Which of these 11 crystals with the zinc-blende structure has a maximum zone-centre phonon frequency without LO shift of 144.27 cm⁻¹, within 9.00 cm⁻¹? Each candidate is calculated in turn, with MS2 in GPAW 26.7.0. The table gives the mean atomic mass, known for all candidates.

```
candidate  mean atomic mass (u)
ZnO                          41
InP                          73
ZnSe                         72
GaSb                         96
CdTe                        120
CdS                          72
SiSn                         73
GaAs                         72
SiGe                         50
CdSe                         96
ZnTe                         96
```

For crystals with the zinc-blende structure, a higher mean atomic mass mostly goes with a lower maximum zone-centre phonon frequency without LO shift. We use this to pick the next candidate.

The first candidate is CdS. Its maximum zone-centre phonon frequency without LO shift comes out at 231.55 cm⁻¹.

Since the result is too high, the next candidate has a higher mean atomic mass. This is GaSb, with 96 u. Its result: 227.10 cm⁻¹.

The result is above the target. So the next pick is CdTe, with a higher mean atomic mass of 120 u. It gives 138.50 cm⁻¹.

The tolerance is met, so this is the crystal we wanted.